### Search over share of In replaced by Ga for a target lattice parameter c of In4AsN3 (Cm)

Calculations with PBEsol in VASP were used to find the share of In replaced by Ga giving In4AsN3 (Cm) a lattice parameter c of 6.3094 Å, within 0.0040 Å. Runs were possible only at the following settings: 0, 25, 50 and 100 %.

The search began at 100 %, which gave 5.8952 Å. With the first run already at the end of the available settings and its result too low, only one side was left to search. The run at 25 % followed and gave 6.3219 Å.

With the target between the values at 25 % and 100 %, the next run was placed at 50 %. It gave 6.3111 Å. The result fell within the tolerance, and no further runs were needed. Interpolating between the runs gave about 50.2 % for exactly 6.3094 Å.